**Finding the biaxial strain in the (001) plane at which Al5GaAs3P3 (Cm) attains a chosen minimum direct gap**

This section concerns the biaxial strain in the (001) plane needed for the minimum direct gap of Al5GaAs3P3 (Cm) to reach 1.635 eV, within a tolerance of 0.003 eV. I ran PBE calculations in Quantum ESPRESSO 7.5 at successive settings. Calculations can be carried out only at the following settings: -1, 0, +1 and +2 %.

I began at +2 % and obtained 1.438 eV. My first run, at an end of the range of settings, fell short of the target. With every remaining setting on one side of it, I continued with 0 % and obtained 1.627 eV.

Since the change was in the right direction but too small, I pushed further, to -1 %, and found 1.641 eV. No available setting reached the target. The neighbouring settings -1 % and 0 % gave results on either side of 1.635 eV, but neither fell within the tolerance. The closer of the two was -1 %, with 1.641 eV, and a linear interpolation between them places the target at about -0.6 %.

The complete sequence of runs described above is listed in the following table.

```
strain (%)  minimum direct gap (eV)
2                             1.438
0                             1.627
-1                            1.641
```